## Selecting by band gap among films with (100) faces

I sought, among 9 films with (100) faces, a crystal with a band gap of 1.458 eV within 0.080 eV. The band gap was computed with HSE06 in the unnamed code, one candidate at a time.

From earlier calculations, the mean nearest-neighbour distance of each candidate is already known. I list these values in the following table.

| candidate | crystal structure | film | mean nearest-neighbour distance (Å) |
|---|---|---|---|
| BaAgSeF(100) | P4/nmm | 8.6 Å | 2.590 |
| Mg2ZnCdSe4(100) | I-42m | 5.9 Å | 2.387 |
| MgZn2Hg2Te5(100) | I-4m2 | 4.5 Å | 2.657 |
| TaZn2N3(100) | Cmc2_1 | 9.7 Å | 1.931 |
| Zn4CdTeSe4(100) | Imm2 | 8.2 Å | 2.461 |
| TeO2(100) | P2_12_12_1 | 4.3 Å | 1.877 |
| Ba2HfSe4(100) | I4/mmm | 12.8 Å | 2.778 |
| GaAg2BS4(100) | I-4 | 13.7 Å | 2.124 |
| Cu2GeSe2S(100) | Cmc2_1 | 17.3 Å | 2.301 |

Among films with (100) faces, a larger mean nearest-neighbour distance has mostly gone together with a smaller band gap in earlier results, and I let this guide my choice.

The first candidate is BaAgSeF(100), with a band gap of 2.045 eV. This is too high, so I turned to a crystal with a larger mean nearest-neighbour distance: Ba2HfSe4(100), whose mean nearest-neighbour distance is 2.778 Å. It gives 1.408 eV. With this, I have found the crystal sought. The search took two runs.